**Which of the crystals of three elements has the maximum zone-centre phonon frequency without LO shift I want?**

Here the task is to find, among 12 crystals of three elements, a crystal whose maximum zone-centre phonon frequency without LO shift is 1228.9 cm⁻¹, with a tolerance of 40.0 cm⁻¹. Each candidate is calculated separately with rev-vdW-DF2, running VASP.

From earlier calculations I already know the mean nearest-neighbour distance of each candidate:

| candidate | structure | mean nearest-neighbour distance (Å) |
|---|---|---|
| NaSbS2 | R-3m | 2.806 |
| ZrSiC2 | P-6m2 | 2.027 |
| NiPbCl4 | C2/m | 2.501 |
| HfGeO4 | P-4m2 | 1.951 |
| La2GeCl2 | R-3m | 2.968 |
| CrCuTe2 | P-4m2 | 2.634 |
| GaBN2 | Pmma | 1.548 |
| MgHgS2 | R3m | 2.512 |
| CdSnS2 | P4mm | 2.645 |
| Sn2AsBr | Pmn2_1 | 2.787 |
| GePbC2 | P3m1 | 2.056 |
| LaTeCl | P6_3mc | 3.012 |

I rely on a pattern seen earlier for crystals of three elements: those with a larger mean nearest-neighbour distance mostly show a lower maximum zone-centre phonon frequency without LO shift.

My first choice is Sn2AsBr, with a result of 205.2 cm⁻¹. That is too low, so I turn to a crystal with a smaller mean nearest-neighbour distance: GaBN2, at 1.548 Å. It gives 1273.9 cm⁻¹. Too high, then. I move to HfGeO4, whose mean nearest-neighbour distance is larger at 1.951 Å, and get 725.1 cm⁻¹. This is where the search ends without a match. The rule and the results both point to a mean nearest-neighbour distance between 1.548 Å and 1.951 Å, and no untried candidate has one there. The nearest result belongs to GaBN2, at 1273.9 cm⁻¹.